We searched 9 crystals of two elements for one with a refractive index of 2.1, within 0.1, computing the refractive index of each candidate in turn with PBE in the unnamed code.

The table below lists the band gap of each candidate, as known from earlier calculations.

```
candidate        band gap (eV)
AlF3 (R-3c)               7.56
InF3 (R-3c)               4.01
MgS (wurtzite)            3.38
MgO (wurtzite)            3.41
MgSe (wurtzite)           2.56
TiO2 (rutile)             1.86
SrF2 (fluorite)           6.78
MgF2 (fluorite)           6.18
CaO (rock salt)           3.66
```

For crystals of two elements, earlier results show a lower refractive index mostly where the band gap is larger, so this trend guides the search.

We started with TiO2, which gives 2.8. Since the result is too high, we chose MgF2, whose band gap is larger at 6.18 eV, and obtained 1.5. Joining the last two results by a straight line suggests a band gap of roughly 4.19 eV. The closest remaining candidate is InF3, at 4.01 eV, which yields 1.5. As this falls short of the target, we moved to MgS, a crystal with a smaller band gap (3.38 eV), which gives 2.0. That is close enough to the target, 2.1, and the search ends with this crystal after four runs.